At which biaxial strain in the (001) plane does the shear modulus of MgZnO2 (P4/mmm) come to 100 GPa, within 1 GPa? This is determined with PBEsol in Quantum ESPRESSO. Calculations are available only at -1.2, 0, +1.2 and +2.4 %.

We start at 0 %, which gives 96 GPa. The result is below the target. To find the direction, a second run is made at +1.2 %, which gives 92 GPa.

A linear estimate from the last two runs puts the target at about −1.2 %. The nearest setting available is −1.2 %, which gives 100 GPa. The target of 100 GPa is thus met within tolerance, after three runs.